### Adjusting pressure to reach a target lattice parameter a for LuAgPF (R3m)

SevenNet-l3i5+D3(BJ) calculations in SevenNet 0.13.0 are used to find the pressure at which LuAgPF (R3m) has a lattice parameter a of 4.0063 Å, to within 0.0040 Å. Runs are limited to 0, 2, 4 and 8 GPa.

At 0 GPa the calculation gives 4.0367 Å. So far the result is too high. Because pressure usually shortens the lattice parameters, the search moves to 2 GPa. The result there is 4.0170 Å. A straight line through the last two runs reaches the target at about 3.1 GPa. Nearest available setting: 4 GPa, giving 3.9985 Å. The target of 4.0063 Å falls between the results of two adjacent settings, 2 GPa and 4 GPa. Both miss the tolerance, so the search stops without a match. The best available is 4 GPa at 3.9985 Å. A linear estimate places the target at about 3.2 GPa.